Which share of Si replaced by C brings the volume per atom of Si (diamond) to 20.85 Å³, within 0.80 Å³, was established by successive BLYP calculations with Quantum ESPRESSO. Only the settings 0, 25, 50, 75 and 100 % can be examined, as the runs are restricted to these values.

The search begins at 50 %, where the value is 10.78 Å³. The result lies below the target. To find out which way to go, a further run at 75 % was performed, which gives 8.33 Å³. The value moved away from the target, and the search therefore turns to 25 %, on the opposite side, yielding 15.52 Å³. Continuing in the same direction, the calculation at 0 % gives 21.28 Å³. This lies within the tolerance, and the search ended there.